Finding the biaxial strain in the (0001) plane that gives YFe3 (R-3m) a set density

The task: find the biaxial strain in the (0001) plane that gives YFe3 (R-3m) a density of 7.16 g/cm³, within 0.02 g/cm³. We calculate with PET-OMat-S in UPET. We restrict the search to the settings we can compute, which are -2, -1, 0, +1 and +2 %.

The search starts at 0 %, with a result of 7.07 g/cm³. Our current result is too low. Because stretching a crystal usually lowers its density, we choose −2 % next. That run gives 7.28 g/cm³.

We draw a straight line through the last two results. It hits the target near −0.9 %. We run at −1 %, the closest setting, and get 7.17 g/cm³. This is close enough. We end the search here.